Target mean nearest-neighbour distance in crystals that contain zinc

The search looks among 10 crystals that contain zinc for one with a mean nearest-neighbour distance of 2.3014 Å ± 0.0200 Å. Candidates are calculated one by one with PET-MAD-S 1.6 in UPET. The mean atomic mass of each candidate is known in advance:

| candidate | mean atomic mass (u) |
|---|---|
| Cs2MgZnF6 (Fm-3m) | 46.95 |
| MgZn3Se4 (I-42m) | 67.04 |
| HfZn3AlGa2 (C2/m) | 77.29 |
| Zn2Ge (antifluorite) | 67.80 |
| Zn3CdTe2S2 (P4/mmm) | 78.48 |
| ZnSe (wurtzite) | 72.18 |
| Zn4Te3Se (R3m) | 90.41 |
| ZnTe (P6_422) | 96.49 |
| MgZn2Te3 (P3m1) | 89.64 |
| Cu2ZnSnS4 (Ama2) | 54.93 |

Among crystals that contain zinc, a higher mean atomic mass has mostly gone with a larger mean nearest-neighbour distance in earlier results, and the search uses this as a guide. The search begins with Zn3CdTe2S2, which gives 2.6536 Å. Since the value is above the target, the next candidate has a lower mean atomic mass: Cs2MgZnF6 at 46.95 u, giving 2.2674 Å. Linear estimate from the last two results: a mean atomic mass of about 49.73 u. Nearest remaining candidate: Cu2ZnSnS4 (54.93 u). Result: 2.3004 Å. This crystal fits the requirement within the tolerance, which completes the search after three runs.